For SiGe2Sn (P6_3mc), we look for the thickness of a hydrogen-capped film with (10-10) faces that brings the minimum direct gap to 0.27 eV, allowing a tolerance of 0.04 eV. Each run is a PBEsol calculation in VASP. The settings open to us are limited to 3.6, 7.1, 10.7 and 14.3 Å, so only these can be considered.

At 7.1 Å, the first calculation yields 0.68 eV.

This is too high, and a single run does not tell us which way to go, so we make a second run at 3.6 Å. It gives 1.15 eV.

We moved the wrong way, and the next run is at 10.7 Å, on the other side. It yields 0.38 eV.

The direction was right, but the target is not yet reached. Going on to 14.3 Å, we obtain 0.27 eV.

The result is within the tolerance of the target value, so no further runs are needed. In total the search took four runs.